Target: a density of 7.41 g/cm³ within 0.09 g/cm³ for Sn (Pm-3m). Variable: pressure. Calculations: PET-OMat-S, UPET 0.3.1. Given: calculations can be carried out at 0, 2, 4 and 8 GPa and at no intermediate or further setting.

First run, at 8 GPa: 7.68 g/cm³. It is known that pressure raises the density. With the value too high, the search moves to 2 GPa, which gives 7.04 g/cm³. The last two runs, joined by a straight line, put the target near 5.5 GPa. Run at 4 GPa, the closest available: 7.25 g/cm³. Search ended without a match. Adjacent settings 4 GPa and 8 GPa bracket 7.41 g/cm³, yet neither is within the tolerance. The nearer result is that of 4 GPa, 7.25 g/cm³. By linear interpolation, the target would be reached at about 5.5 GPa.